## Searching crystals that contain nitrogen for a chosen band gap

Here we have 12 crystals that contain nitrogen. We want one whose band gap is 4.56 eV, give or take 0.20 eV. The runs use r2SCAN in GPAW, one candidate at a time. Before these calculations, all structures had been relaxed with PBE.

The known values of the mean atomic mass are these:

| candidate | structure | mean atomic mass (u) |
|---|---|---|
| Ga3InN4 | P-43m | 48 |
| Zr2HfCN2 | I4mm | 67 |
| Hf3Ge3N8 | R3 | 62 |
| YBe2N2Cl | P-6m2 | 28 |
| BN | wurtzite | 12 |
| ScAl5N6 | R3 | 22 |
| YSc2N3 | P-3m1 | 37 |
| Si3N4 | I-43d | 20 |
| AlInBN3 | P3m1 | 32 |
| GaCu2IN2 | I-4m2 | 59 |
| CdSiN2 | P-6m2 | 42 |
| CrN | rock salt | 33 |

We choose the next candidate with a rule from earlier results. For crystals that contain nitrogen, the band gap is mostly smaller when the mean atomic mass is higher. We start with Zr2HfCN2. The result is 0.00 eV. The value is below the target. Next comes YBe2N2Cl, whose mean atomic mass is lower at 28 u. The result is 1.47 eV. This lies below the target. So we move to a lower mean atomic mass. BN has 12 u and gives 5.76 eV. The straight line through the last two results reaches the target at a mean atomic mass of about 16 u, and Si3N4 (20 u) is closest among those left. It gives 4.70 eV. With this crystal the search is complete.